## Strain along [11-20] under uniaxial stress and the volume per atom of FeCl3 (R-3)

Calculations with rVV10 in the unnamed plane-wave code show at which strain along [11-20] under uniaxial stress the volume per atom of FeCl3 (R-3) comes to 23.42 Å³, within 0.02 Å³. Only the settings 0, +1, +2 and +3 % are available for runs.

The search begins at +3 %, with a result of 23.55 Å³.

The current result is too high. Because stretching a crystal usually gives it more volume, the search turned to +1 %, which gave 23.31 Å³.

The last two runs suggest, on a straight line, about +1.9 %. So the next run is at +2 %, the nearest setting. It gives 23.41 Å³.

This is within the tolerance, and the search ends.